Which strain along [1-100] under uniaxial stress gives SiGe5N8 (R-3m) a band gap of 3.05 eV? We accept any result within 0.02 eV. To find out, we run HSE06@PBE calculations in GPAW 26.7.0. Before these calculations, the structures were relaxed. The method used for that step was r2SCAN. Only the following settings can be chosen for a run: -3.6, -2.4, -1.2 and 0 %.

First we try 0 %. We obtain 3.41 eV. The first run sat at one end of the range of settings, and its result came out too high. That leaves settings on one side only. The next run, at -2.4 %, gives 3.20 eV.

Draw a straight line through the last two runs. It reaches the target at about -4.1 %. The nearest available setting is -3.6 %, which gives 3.04 eV. We have hit the target within the tolerance. The search is over.